# Effect of biaxial strain in the (11-20) plane on the density of ZnGeO3 (R-3)

The aim is to find the biaxial strain in the (11-20) plane at which the density of ZnGeO3 (R-3) reaches 5.983 g/cm³, within 0.020 g/cm³. This is determined by calculations with PBEsol in CP2K. The admissible settings for a run are limited to -1.5, 0, +1.5 and +3 %.

Starting at 0 %, the calculation gives 6.082 g/cm³.

At this stage the result was too high. It is known that stretching a crystal usually lowers its density. Accordingly, the search moved to +3 %, where the calculated value was 5.850 g/cm³.

Drawing a straight line through the two latest results gives about +1.3 % for the target. The run is made at +1.5 %, the nearest available setting, and yields 5.969 g/cm³.

This result lies within the tolerance, and the search ended.

The runs described above are listed in the following table in the order in which they were carried out.

```
strain (%)  density (g/cm³)
0                     6.082
3                     5.850
1.5                   5.969
```